Search among crystals that contain lanthanum for a specified value of the effective hole mass

An effective hole mass of 1.928 mₑ, within 0.060 mₑ, is sought among 10 crystals that contain lanthanum. For this purpose, the candidates are calculated individually with SIESTA at the PBE level. The candidates are listed below together with their minimum direct gap, taken from earlier calculations.

\begin{tabular}{lrr}
\hline
candidate & structure & minimum direct gap (eV) \\
\hline
La3ReO8 & Cmcm & 1.917 \\
La3Ti2N3O4 & I-4m2 & 1.038 \\
Na3CaLaSe4 & P-43m & 2.567 \\
NaLaZr2O6 & I-42m & 3.599 \\
NaLaHf2Se6 & Amm2 & 0.984 \\
Cs2LaYZn2Te6 & C2/m & 1.563 \\
La2HgSnO6 & R-3 & 1.751 \\
La2Se2S & P-6m2 & 1.487 \\
BaLiLaHf3O9 & P3m1 & 3.420 \\
LaTaO4 & P2/c & 4.102 \\
\hline
\end{tabular}

For crystals that contain lanthanum, a larger minimum direct gap has been found in earlier results to go mostly with a larger effective hole mass, and the selection was guided accordingly.

The first candidate is La3Ti2N3O4, for which an effective hole mass of 0.601 mₑ is obtained.

This result is too low, so a crystal with a larger minimum direct gap is taken next: BaLiLaHf3O9, with a minimum direct gap of 3.420 eV. It gives 1.570 mₑ.

Since the value is too low, the search moves to a larger minimum direct gap. For LaTaO4, with 4.102 eV, 1.892 mₑ is obtained.

This crystal is thus the one sought, and no further candidates were calculated. In total, three runs were made.